We search 16 crystals of space group Pmn2_1 for a crystal whose minimum optical phonon frequency is 61 cm⁻¹ to within 8 cm⁻¹. Each candidate is calculated separately with PET-OMAD-S, using UPET. The table below gives the bulk modulus for each candidate, taken from earlier calculations.

| candidate | bulk modulus (GPa) |
|---|---|
| TaPtSi2 | 197.23 |
| Cu2AgSn | 106.91 |
| ScVB2 | 175.82 |
| PdPtSi2 | 172.65 |
| B2PN | 220.44 |
| Lu2Ru2SiGe | 134.26 |
| WBiP | 115.65 |
| InHO2 | 129.82 |
| AlHO2 | 172.63 |
| Si2Ge3Sn | 65.24 |
| GaHO2 | 154.45 |
| ZnHgSe2 | 55.14 |
| ScTaB2 | 181.69 |
| ScVSi2 | 134.38 |
| HfTiN | 178.17 |
| InPd2P | 130.29 |

Among crystals of space group Pmn2_1, a higher bulk modulus has mostly gone with a higher minimum optical phonon frequency in earlier results. This guides which candidate to try next.

First, ZnHgSe2 is calculated, with a result of 20 cm⁻¹.

Because the last result is too low, the next choice is Si2Ge3Sn, a crystal with a higher bulk modulus (65.24 GPa). It gives 38 cm⁻¹.

The value is too low. Cu2AgSn, whose bulk modulus is higher at 106.91 GPa, comes next and gives 55 cm⁻¹.

So Cu2AgSn is the crystal we were looking for, with a result of 55 cm⁻¹.